### Which of the crystals of space group Pmm2 that contain molybdenum has the wanted minimum optical phonon frequency

Among 12 crystals of space group Pmm2 that contain molybdenum, the aim is one with a minimum optical phonon frequency of 90.15 cm⁻¹, within 5.00 cm⁻¹. Candidates are calculated one after another with PET-OMat-S in UPET.

The bulk modulus for each candidate, from earlier calculations:

```
candidate   bulk modulus (GPa)
TaAgIrMo                 217.6
Nb7MoN8                  326.4
NbMoN2                   340.7
PtIrWMo                  286.8
Ru5Mo3                   265.9
TaVMo2P4                 190.5
TaMoN2                   353.8
Ti2NbMoSi8               143.9
TaWMo2P4                 210.8
ZrWMo2Si4                169.3
TaNbMo2P4                195.3
VMoN2                    355.9
```

In earlier results for crystals of space group Pmm2 that contain molybdenum, the minimum optical phonon frequency was mostly higher where the bulk modulus was higher. I took this as the guide for the search.

The search begins with ZrWMo2Si4, whose minimum optical phonon frequency is 56.17 cm⁻¹. Too low. I moved to a higher bulk modulus with TaAgIrMo (217.6 GPa), which gives 59.50 cm⁻¹. The value is too low, so a higher bulk modulus is needed. Ru5Mo3, at 265.9 GPa, gives 88.59 cm⁻¹. This is the crystal in question. The search is finished after three runs.